**Which of the crystals that contain phosphorus has the wanted bulk modulus**

Question: which of the 12 crystals that contain phosphorus reaches a bulk modulus of 66.35 GPa, within 4.00 GPa? It is answered by calculating one candidate at a time with LDA in SIESTA. Known mean nearest-neighbour distances of the candidates, from earlier calculations, are listed below.

| candidate | mean nearest-neighbour distance (Å) |
|---|---|
| In2BiP (P-4m2) | 2.661 |
| InP (wurtzite) | 2.534 |
| BP (wurtzite) | 1.952 |
| Al2AsP (P-4m2) | 2.388 |
| In2AsP (P-4m2) | 2.567 |
| B2AsP (P-4m2) | 1.993 |
| Al2AsP (R3m) | 2.385 |
| Ga2AsP (P-4m2) | 2.382 |
| Al4As3P (P-43m) | 2.403 |
| AlGa3SbP3 (P3m1) | 2.388 |
| RuP2 (Pnnm) | 2.265 |
| TiP (rock salt) | 2.448 |

Guide for the choice: in earlier results for crystals that contain phosphorus, the bulk modulus is mostly lower where the mean nearest-neighbour distance is larger.

1. For RuP2, the first candidate, the calculation gives 208.26 GPa.
2. The result lies above the target, so In2BiP, whose mean nearest-neighbour distance is larger at 2.661 Å, is tried. It gives 50.77 GPa.
3. A straight line through the last two results puts the target at a mean nearest-neighbour distance of about 2.622 Å. Of the crystals left, In2AsP comes nearest (2.567 Å) and gives 64.71 GPa.

Match found. The search is complete after three runs.